### Finding a target band gap among crystals of four elements

Goal: pick, from 13 crystals of four elements, a crystal with a band gap of 2.369 eV within 0.090 eV. The band gap comes from HSE06@PBE runs in GPAW, one candidate at a time. We relax all structures with PBEsol before these calculations.

Each candidate's mean atomic mass is already known and appears below.

```
candidate            mean atomic mass (u)
Na2YTe2F (Cmmm)                      68.2
Mg2ZrHfO6 (P4/mmm)                   41.4
Na3LiC2O6 (Cm)                       16.3
Mg3Hg5SeS7 (P3m1)                    86.2
GaInAsP (Pmm2)                       72.6
ZnBe2CdO4 (Pm)                       32.5
MgSnBi2O6 (P4/mmm)                   65.7
NaZnHI2 (Pmmm)                       68.6
Mg2HgTe2Se (Imm2)                    97.2
MgZn2SeS2 (Imm2)                     49.7
Cs2SnI3Br3 (Fmm2)                   111.7
Ba3HfSn2O9 (P4/mmm)                  64.8
Ca6AsP2I3 (C2/m)                     63.2
```

The choice draws on earlier results for crystals of four elements: where the mean atomic mass is higher, the band gap is mostly smaller. The first candidate is Na2YTe2F, with a band gap of 1.697 eV. The result falls short of the target. We move to a lower mean atomic mass and take MgZn2SeS2 (49.7 u), which yields 3.184 eV. The straight line through the two latest results hits the target near a mean atomic mass of 59.8 u. Ca6AsP2I3, at 63.2 u, is the nearest remaining choice and returns 2.363 eV. That result matches the target within the tolerance, and this crystal is the one the search looks for.